Determination of the biaxial strain in the (111) plane yielding a specified maximum zone-centre phonon frequency without LO shift for C (diamond)

For C (diamond), the biaxial strain in the (111) plane that brings the maximum zone-centre phonon frequency without LO shift to 1611.96 cm⁻¹ within 4.00 cm⁻¹ was sought through calculations with AIREBO in LAMMPS 22 Jul 2025. Runs are restricted to the settings -1, -0.5, 0, +0.5 and +1 %.

The search was begun at 0 %, where 1627.73 cm⁻¹ was obtained. The result exceeds the target. Since one run cannot indicate the direction, a further run was made at +1 %, which yielded 1610.05 cm⁻¹. The target of 1611.96 cm⁻¹ was thus met within the tolerance, and no further runs were made. Between the runs, exactly 1611.96 cm⁻¹ is reached by interpolation at about +0.892 %.